**Band gap of SnS2 (P6_3mc) as a function of pressure**

The question is which pressure brings the band gap of SnS2 (P6_3mc) to 0.59 eV, within 0.03 eV. It is answered with LDA in FLEUR MaX-R8.1. The crystal structures were relaxed with r2SCAN+D3(BJ) before these calculations. Values are available at 0, 2, 4, 6 and 8 GPa. Other settings have no entries.

The search begins at 0 GPa, with a result of 1.08 eV. The first run used a setting at one end of the range. Its result was too high. Only settings on one side are left. The next run uses 4 GPa and gives 0.69 eV. The last step went the right way but not far enough. The next run is at 8 GPa, further on. It gives 0.50 eV. A linear estimate places the target at about 6.1 GPa. So the next run is at 6 GPa, which gives 0.58 eV. Result: 6 GPa, with 0.58 eV. This meets the target. The search used four runs.